I looked among 14 crystals of four elements for a shear modulus of 48.85 GPa, within 3.00 GPa. The shear modulus was calculated for one candidate after another, with SevenNet-0 in SevenNet.

Earlier calculations give the mean nearest-neighbour distance of all candidates, as listed below.

```
candidate,structure,mean nearest-neighbour distance (Å)
Si4GeSnC4,P3m1,1.9675
LiCuAgSe2,C2/m,2.5713
Ba3SrBiSb,Imm2,3.5299
CsNaBeF4,P6_3,1.8812
La2PdPtBi2,R3m,2.9951
Y2ScBiO6,R3,2.1954
LuGa2Ni2C,I4/mmm,2.1898
Ti2NClF2,Pmmm,2.0960
LaFe2BiO6,R3,2.0850
Hf3Co3SiGe2,P-6,2.5153
Rb3K3Cu2O2,P-4m2,2.9563
BiSb3Te4Se2,Pm,2.9346
BaSrZr2O6,Pmm2,2.2442
HfTi2MoN4,P4mm,2.1052
```

For crystals of four elements, earlier results indicate that a larger mean nearest-neighbour distance mostly goes with a smaller value of shear modulus, and I chose the candidates with this in mind. A first run for HfTi2MoN4 gives 84.19 GPa. The result lies above the target, so the next candidate was BiSb3Te4Se2, with a larger mean nearest-neighbour distance of 2.9346 Å. Its result is 5.55 GPa. A straight line through the last two results puts the target at a mean nearest-neighbour distance of about 2.4779 Å. Of the remaining candidates, Hf3Co3SiGe2 comes closest (2.5153 Å), and it gives 47.64 GPa. So this is the crystal that the search was meant to find, reached after three runs.